Searching films with (010) faces for a given electron affinity

The task is to find, among 13 films with (010) faces, one with an electron affinity of 4.604 eV ± 0.100 eV. The candidates are calculated one after another with SCAN in VASP. The structures used here come from an earlier relaxation with PBEsol. For each candidate, the table lists the band gap obtained in earlier calculations.

\begin{tabular}{lrrr}
\hline
candidate & crystal structure & film & band gap (eV) \\
\hline
ZrHfO4(010) & Pc & 10.1 Å & 3.9 \\
Ta2O5(010) & Cmmm & 13.0 Å & 1.3 \\
Bi3SbTe3Se3(010) & Cm & 8.5 Å & 0.9 \\
SiGe(010) & Imm2 & 19.4 Å, H-capped & 0.5 \\
BaS2(010) & C2/c & 9.4 Å & 2.2 \\
Si3Sn(010) & Fmm2 & 19.2 Å, H-capped & 0.6 \\
GaInN2(010) & Cm & 6.7 Å & 1.1 \\
Cu2GeSe3(010) & Cc & 11.8 Å & 0.3 \\
AlGa2In2As5(010) & Cm & 4.1 Å & 1.8 \\
Na2Zn2S3(010) & P2\_1/c & 3.5 Å & 3.1 \\
Al2Ga3Sb4As(010) & Cm & 4.3 Å & 1.4 \\
GeSnO4(010) & P2\_1/c & 9.3 Å & 2.2 \\
GaIn3N4(010) & Cm & 8.6 Å & 0.8 \\
\hline
\end{tabular}

For films with (010) faces, earlier results suggest that a larger band gap usually comes with a smaller electron affinity, so the choice follows that trend. First, GaIn3N4(010) is calculated, with an electron affinity of 4.848 eV. The last value is too high. Choosing a larger band gap leads to GaInN2(010), with a band gap of 1.1 eV, which gives 4.588 eV. The search ends here after two runs: this crystal meets the target.